Among 10 crystals of space group P-31m, we seek one whose density is 3.00 g/cm³, within 0.20 g/cm³. Calculations with PBE in VASP check the candidates one at a time.

We already know the mean atomic mass of all candidates. Here it is.

```
candidate,mean atomic mass (u)
ZrBr3,82.7
TiNbTe3,104.7
NiH3,15.4
V2MoS6,43.4
Pd2PtSe6,98.0
PC5,15.2
GaAs3,73.6
B6N,11.3
CsH6,19.9
BaSi12,36.5
```

For crystals of space group P-31m, earlier results point one way. When the mean atomic mass is higher, the density is mostly higher too. That helps decide which candidate to try.

The first candidate is NiH3. Its density comes out at 3.29 g/cm³. To bring the value down, we need a lower mean atomic mass. B6N has 11.3 u and gives 2.96 g/cm³. This is the crystal the search was looking for.